The task is to find, among 15 crystals of two elements, a crystal with a density of 0.82 g/cm³, within 0.20 g/cm³. Each candidate is calculated in turn with PBE in VASP.

We already have the mean atomic mass for all candidates, as listed below.

```
candidate   structure  mean atomic mass (u)
AlN              Cmm2                  20.5
GeS3       Cu3Au type                  42.2
OsH6            Fm-3m                  28.0
InP             I-4m2                  72.9
Si5Ge            Cmmm                  35.5
Be3Mo           Fm-3m                  30.7
ScAs2           I-4m2                  64.9
Sc2Re          P6/mmm                  92.0
InPd        CsCl type                 110.6
TiC3            P-6m2                  21.0
Si2Sn5         P6/mmm                  92.8
ZrMo3      Cu3Au type                  94.8
TlO3         P6_3/mmc                  63.1
ZrSi2          P4/mmm                  49.1
LiH         NiAs type                   4.0
```

In earlier results for crystals of two elements, mean atomic mass and density mostly rise together: a higher mean atomic mass tends to mean a higher density.

We start with Si2Sn5, whose density comes out as 3.21 g/cm³. That is too high, so the next candidate should have a lower mean atomic mass: ScAs2, with 64.9 u. It gives 4.32 g/cm³. With ScAs2, the result went the wrong way, so the mean atomic mass clearly is not the whole story. We keep searching. Since the result is above the target, we pick a crystal with a lower mean atomic mass, namely TiC3 (21.0 u). It gives 4.12 g/cm³. We need to come down, so we try a lower mean atomic mass: LiH at 4.0 u, which gives 0.90 g/cm³. With this result within the tolerance, we have found our crystal after four runs in total.